We seek the shear strain between [1-100] and [11-20] that brings the maximum zone-centre phonon frequency without LO shift of Ge (P6_3/mmc) to 333.98 cm⁻¹, within 0.50 cm⁻¹, using Tersoff calculations in LAMMPS. Only the settings 0, +1.8, +3.6 and +5.4 % are available for calculation.

At 0 %, the first run gives 329.93 cm⁻¹.

Since the first run already sat at an end of the range and came out too low, every remaining candidate lies on one side of it. Next: +3.6 %. Result: 337.17 cm⁻¹.

Estimate (straight line, last two runs): +2.0 %. Available setting closest to it: +1.8 %, with 333.88 cm⁻¹.

This is within the tolerance, and the search ends.